## Target volume per atom of LaNbAlPbO6 (F-43m): scan in biaxial strain in the (001) plane

Calculations with UPET at the PET-MAD-S 1.6 level are used to find the biaxial strain in the (001) plane at which LaNbAlPbO6 (F-43m) has a volume per atom of 11.85 Å³ ± 0.03 Å³. Runs exist for -4.5, -3, -1.5 and 0 % only. Other settings are not covered.

At 0 %, the first calculation yields 12.04 Å³. The current value is too high. Since stretching a crystal usually gives it more volume, the next setting is -1.5 %, which gives 11.84 Å³.

The result matches 11.85 Å³ within the tolerance. The search ends after two runs. Interpolation between runs places exactly 11.85 Å³ at about -1.43 %.